# A target longitudinal speed of sound among crystals that contain copper

Calculations with MACE-MPA-0 in MACE are run on one candidate at a time to find which of 12 crystals that contain copper has a longitudinal speed of sound of 2.56 km/s, within 0.10 km/s.

Earlier calculations give the following mean nearest-neighbour distance for each candidate.

```
candidate,mean nearest-neighbour distance (Å)
Ni4CuAgTe8 (F-43m),2.60
Y2CuAgO4 (P-3m1),2.04
Zr3Al3Cu2Pt (P-62m),2.63
Cu4Hg2GePbSe2S6 (Cm),2.37
CoCuRu (I4mm),2.52
CdCuSeS (Pmm2),2.39
Cu3BiTe4 (I-42m),2.64
TiZnCu2Te4 (Aem2),2.60
CdCu5O6 (Cm),1.97
Cu3Pd3Sn2 (P-6m2),2.72
CuAuSn6Bi2 (C2),2.84
ScInCu2O4 (P-3m1),1.93
```

The choice is guided by earlier results for crystals that contain copper: where the mean nearest-neighbour distance is larger, the longitudinal speed of sound is mostly lower.

A first calculation, for CoCuRu, gives 5.44 km/s.

Too high, so the search moves to a larger mean nearest-neighbour distance and takes CuAuSn6Bi2, with 2.84 Å. The result is 2.55 km/s.

The result is close enough to the target, and the search among crystals stops here.